### An elastic constant C13 to order: picking from crystals of three elements

The goal is a crystal with an elastic constant C13 of 65.29 GPa, within 3.00 GPa, from a pool of 11 crystals of three elements. Calculations with PET-OMat-S, run in UPET, check the candidates one by one.

Earlier calculations give the volume per atom of each candidate, as listed below.

| candidate | volume per atom (Å³) |
|---|---|
| TiNbC2 (P-6m2) | 11.315 |
| Al6Cu2Pt (P-3m1) | 16.574 |
| GeSnC6 (P-42m) | 9.594 |
| Ti4CrN3 (P6_3/mmc) | 11.131 |
| TiNbCu3 (I4mm) | 14.226 |
| PtGeO2 (R-3m) | 12.690 |
| W2MoO9 (P-3m1) | 14.194 |
| TiCrSb2 (P-3m1) | 21.284 |
| PdPtGe (P-62m) | 15.765 |
| Hf4CN2 (I4/mmm) | 13.609 |
| Al5AsP4 (I-4) | 21.373 |

The search is guided by earlier results for crystals of three elements, in which a larger volume per atom usually came with a lower elastic constant C13.

We begin with TiNbC2. Its elastic constant C13 comes out as 146.92 GPa. Since the result is too high, the search turns to TiCrSb2, whose volume per atom is larger at 21.284 Å³. Its result is 63.70 GPa. This is the crystal the search was looking for, found after two runs.